Using PBEsol in GPAW 26.7.0, we look for the biaxial strain in its plane that brings the band gap of SnO (single layer) to 3.003 eV, within 0.003 eV. Keep in mind that the settings are fixed in advance. Only -2, -1, 0, +1 and +2 % can be used.

We start at 0 %. This gives 2.988 eV.

That is too low. To find out which way to move, a second run at -2 % is needed. It gives 3.003 eV.

This is within the tolerance, so the search ends after two runs.